At which strain along [010] under uniaxial stress does Si3Ge4Sn (Amm2) attain a density of 4.398 g/cm³ (tolerance 0.005 g/cm³)? This is addressed with PBEsol calculations performed in GPAW. Calculations are available only at the following settings: -1.2, 0, +1.2 and +2.4 %.

The first setting, −1.2 %, yields 4.473 g/cm³. The current value is too high. Since stretching a crystal usually lowers its density, the next run uses 0 % and gives 4.443 g/cm³.

Proceeding in the same direction to +2.4 % gives 4.387 g/cm³. The results at 0 % and +2.4 % bracket the target. A run at +1.2 %, between them, yields 4.414 g/cm³. The search ends without a match. Adjacent settings +1.2 % and +2.4 % bracket the target of 4.398 g/cm³, yet both results fall outside the tolerance. The nearest result is 4.387 g/cm³, from +2.4 %, and a straight line between the two reaches the target near +1.9 %.